## ZnO (wurtzite): finding the share of Zn replaced by Cd that gives the wanted lattice parameter c

This entry records a search over share of Zn replaced by Cd for ZnO (wurtzite). The target is a lattice parameter c of 5.27 Å, within 0.03 Å, and each run is a CHGNet 0.3.0 calculation in the chgnet package. The available runs cover 0, 33.3, 50, 83.3 and 100 % and nothing in between.

Starting at 83.3 %, I obtain 5.75 Å. That is too high, and one run does not tell me which way to go, so I try 100 % next. It gives 5.88 Å. A straight line through the last two runs reaches the target at about 22 %. The nearest setting available is 33.3 %, which gives 5.41 Å. Drawing a straight line through the last two results puts the target at about 13 %. At 0 %, the nearest setting I can use, the result is 5.28 Å. That is close enough, so no further runs were needed.